The aim is to identify the biaxial strain in the (001) plane for which the minimum direct gap of Li2O (antifluorite) equals 5.475 eV to within 0.030 eV. This is addressed by calculations with FLEUR MaX-R8.1 at the PBEsol level. Runs can be carried out at -2, -1, 0, +1 and +2 % and at no other settings.

At +1 %, a value of 5.180 eV is obtained. The result falls short of the target. The direction of change cannot be inferred from one run alone, so a second run is made at 0 %. It gives 5.337 eV. A straight line through the last two results reaches the target at about −0.9 %. The nearest available setting, −1 %, gives 5.462 eV. This is within the tolerance of the target, 5.475 eV, and the search was ended after three runs.